The search looks for the share of Ni replaced by Pd that brings the lattice parameter a of FeNi2Pt (Cmmm) to 5.121 Å within 0.004 Å, using EAM calculations in LAMMPS. Runs are possible only at 0, 6.25, 12.5 and 25 %.

Starting at 12.5 %, the result is 5.131 Å. This is too high, and one run does not show which way to go, so a second run is made at 25 %. It gives 5.149 Å. A straight line through the last two runs reaches the target at about 5.6 %. The nearest available setting, 6.25 %, gives 5.109 Å. No setting meets the tolerance. 6.25 % and 12.5 % are neighbours whose results bracket 5.121 Å, and the closer of the two is 12.5 % at 5.131 Å. Linear interpolation places the target near 9.7 %.